The question is which of 12 crystals that contain selenium has a density of 7.88 g/cm³, within 0.10 g/cm³. The density is calculated with PBE in VASP, one candidate at a time. The mean atomic mass is available for all candidates. The table shows it.

```
candidate,structure,mean atomic mass (u)
Si3Se2,P-3m1,48.44
Ga2SeS3,P3m1,52.43
TiPdSe2,Pmmm,78.06
GaBiSe3,R3m,103.12
Cd4Se3,P-3m1,98.08
Cd2Se3,P3m1,92.35
PbSe,NiAs type,143.09
CdSe,P2_1,95.69
SnSe2,I4_1/amd,92.22
NaSe3,R-3m,64.98
PrYSe3,C2/m,93.35
HgSe4,P-43m,103.29
```

For crystals that contain selenium, earlier results link the mean atomic mass to the density. A higher mean atomic mass mostly means a higher density. Candidates are chosen accordingly.

Run 1: NaSe3. Result: 4.38 g/cm³. The result falls short. The search moves to a higher mean atomic mass. The candidate is PbSe, at 143.09 u. The result is 7.87 g/cm³. This is the crystal looked for. The search concludes.